This experiment determines, with PET-MAD-S 1.6+D3(BJ) in UPET, the biaxial strain in the (0001) plane at which Zn2PBr (R3m) has a density within 0.01 g/cm³ of 4.23 g/cm³. Calculations can be carried out at the following settings only: -1, 0, +1 and +2 %.

Starting at 0 %, the calculation yields 4.36 g/cm³. The current result is too high. It is known that stretching a crystal usually lowers its density, so the search moves to +2 %, where the value is 4.22 g/cm³. With this result inside the tolerance, the search is concluded.